### Finding the biaxial strain in the (001) plane that gives CoNiSi4 (P4/mmm) a chosen volume per atom

For CoNiSi4 (P4/mmm), the question is which biaxial strain in the (001) plane gives a volume per atom of 12.88 Å³, with a tolerance of 0.02 Å³. The runs use CHGNet 0.3.0 in the chgnet package. Calculations are available only at -3, -1.5, 0, +1.5 and +3 %.

The search begins at 0 %, which gives 13.06 Å³. So far the value is too high. It is known that stretching a crystal usually gives it more volume, and this points to -3 % as the next setting. The calculation there gives 12.83 Å³. Since the target falls between the values at -3 % and 0 %, a run is made at -1.5 %, which lies in between. It gives 12.88 Å³. This meets the target of 12.88 Å³ within the tolerance, which ends the search.